### HfNb3O8 (Immm): the pressure that gives a chosen lattice parameter b

The lattice parameter b of HfNb3O8 (Immm) should reach 6.84 Å within 0.01 Å. The pressure is varied to find the point. Method: PBE, program: VASP. The choice is limited to 0, 3, 6 and 12 GPa. Runs at other settings are not possible.

At 12 GPa, the first calculation gives 6.76 Å. The value so far is too low. It is known that pressure usually shortens the lattice parameters. So the next setting is 3 GPa. It gives 6.84 Å. 3 GPa gives 6.84 Å, which meets the target. Two runs were needed.